The question here concerns AlGaW6 (Pm-3): what strain along [110] under uniaxial stress brings its density to 16.245 g/cm³, give or take 0.020 g/cm³? Calculations with PBEsol, carried out in VASP, provide the answer. A run is possible at each of -2.4, -1.2, 0, +1.2 and +2.4 %, and these are the only settings we can use.

The search opens with a run at 0 %, and the result is 16.381 g/cm³. The result up to this point is too high. It is known that stretching a crystal usually lowers its density, so the setting has to be shifted accordingly, and with +2.4 % the calculation gives 16.215 g/cm³.

The results at 0 % and +2.4 % fall on either side of the target. A run at +1.2 %, in between, yields 16.298 g/cm³. Between the neighbouring settings +1.2 % and +2.4 % the result passes the target of 16.245 g/cm³, but neither of them lands within the tolerance. The search therefore stops here, with +2.4 % as the closest setting at 16.215 g/cm³. Drawing a straight line between the two results, one would expect to hit the target at about +2.0 %.